Looking through crystals that contain platinum for the target mean nearest-neighbour distance

This search covers 12 crystals that contain platinum. The aim is a mean nearest-neighbour distance of 2.1519 Å, within 0.0200 Å, calculated with r2SCAN in the unnamed code, one crystal after another.

The table below gives the mean atomic mass, known in advance, for each candidate.

```
candidate           structure  mean atomic mass (u)
Mg2TaPt3               P4/mmm                135.80
Zr4Hf2Ni3Pt3Ge6         P-4m2                106.61
AlGaPt           half-Heusler                 97.26
Ni2Pd3PtSi3              Amm2                 79.55
MnFe2Pt5               I4/mmm                142.75
Ni2Pt2SiGe               P4mm                101.38
PdPt3Si4                   Cc                100.50
Rb2PtC2                 P-3m1                 78.01
Pt3TeO6                    R3                 80.88
Zr3Al3Cu2Pt             P-62m                 75.20
Pt4Si3Ge5               P-43m                102.31
PtTeS                   F-43m                118.25
```

Within crystals that contain platinum, earlier results show that a higher mean atomic mass mostly means a larger mean nearest-neighbour distance. The search relies on this rule for these crystals only.

The calculation for PdPt3Si4, our first pick, gives 2.4197 Å.

We need a lower value and turn to Rb2PtC2, with a lower mean atomic mass of 78.01 u. It returns 2.1637 Å.

This crystal fits 2.1519 Å, so the search closes after two runs.